Goal: a mean nearest-neighbour distance of 1.665 Å for Si2N2O (Cmc2_1), within 0.001 Å, by adjusting the biaxial strain in the (001) plane. All runs use PBEsol in VASP. The available settings are -4.5, -3, -1.5 and 0 %. I cannot run the calculation at any other value.

The run at 0 % comes first and gives 1.671 Å. So far the result has been too high. Stretching a crystal usually moves its atoms apart, which is why I chose -3 % for the next run. The result was 1.661 Å.

A linear estimate from the last two runs puts the target near -1.8 %, so I run at -1.5 %, the closest setting available. It gives 1.665 Å. With that, the target is met and no further runs are needed.